We sought the strain along [100] under uniaxial stress at which the mean nearest-neighbour distance of AlMo (Cmmm) reaches 2.6928 Å, within 0.0010 Å, using PBEsol calculations in VASP 6.6.1. Runs can be carried out only at 0, +1.5, +3 and +4.5 %, with no intermediate settings.

The search starts at +1.5 % with a result of 2.6830 Å.
It is known that stretching a crystal usually moves its atoms apart. As the value reached so far is too low, the search moves to the side this points to, where +3 % gives 2.6899 Å.
The value approaches the target but does not yet reach it. Going further, to +4.5 %, gives 2.6969 Å.
Neither +3 % nor +4.5 %, which are adjacent among the available settings, brings the result within the tolerance, even though the target of 2.6928 Å lies between their results. The closest is +3 %, with 2.6899 Å. On a straight line between the two results, the target would be reached at about +3.6 %.